### Which strain along [0001] under uniaxial stress gives BN (wurtzite) the wanted minimum direct gap

The task was to set the strain along [0001] under uniaxial stress so that BN (wurtzite) had a minimum direct gap of 7.477 eV, within 0.040 eV. Calculations with PBE+D3(BJ) in the unnamed plane-wave code answered it. The available settings were 0, +1, +2 and +3 %. No others could be used.

First we tried 0 %. That gave 8.311 eV.

The first run had used the setting at one end of the range. Its result was too high. Only settings on one side were left. The next was +2 %. It gave 7.852 eV.

We drew a straight line through the last two results. It hit the target near +3.6 %. We ran the closest setting, +3 %, and got 7.459 eV.

The result was close enough to the target of 7.477 eV. The search ended after three runs.